Finding the shear strain between [001] and [010] at which Al2Ga3Sb3As2 (Imm2) reaches a wanted band gap

At which shear strain between [001] and [010] does the band gap of Al2Ga3Sb3As2 (Imm2) reach 0.322 eV, within 0.002 eV? We answer this with WC calculations in SIESTA. All structures had been relaxed with PBEsol before these calculations. Runs can be performed at 0, +1.8, +3.6 and +5.4 %, but not at any intermediate setting.

A first run at 0 % gives 0.327 eV.

Starting from an extreme setting, the first result came out too high. This leaves the settings on one side only, and the next run, with +1.8 %, yields 0.323 eV.

This lies within the tolerance, which completes the search.